Here is the search for a band gap of 2.388 eV, within 0.200 eV, among 14 crystals of space group Cm. The band gap was calculated for one candidate at a time, with HSEsol in VASP. Bear in mind that the structures were relaxed with a different method, PBEsol, before these runs.

Here are the candidates with their mean atomic mass, which we already know:

| candidate | mean atomic mass (u) |
|---|---|
| Mn2TeSe | 79.1 |
| AlIn4As5 | 86.1 |
| Ga3AlN4 | 36.5 |
| SnPb5Se3S3 | 124.0 |
| MgZn6CdO8 | 41.1 |
| AlGa3Sb4 | 90.4 |
| In2Cd3SnO8 | 58.1 |
| Ge2SnSe3 | 83.5 |
| Al3Ga2In3P7N | 49.7 |
| ZrWMoO8 | 45.4 |
| Ga2SiGeO7 | 32.0 |
| Sc2TiSiO7 | 25.3 |
| Si2Ge3Sn3 | 78.8 |
| Al3Ga2InAs6 | 65.4 |

For crystals of space group Cm, previous results suggest that where the mean atomic mass is higher, the band gap is mostly smaller. I let that guide the search.

1. The search began with Al3Ga2In3P7N, giving 0.620 eV.
2. Too low, so I moved to a crystal with a lower mean atomic mass, namely Ga2SiGeO7 (32.0 u), which gave 4.611 eV.
3. Drawing a straight line through the two latest results gives about 41.9 u for the mean atomic mass. MgZn6CdO8, at 41.1 u, is the nearest of the remaining crystals, and its result was 2.379 eV.

So this is the crystal in question, and the search ended after three runs.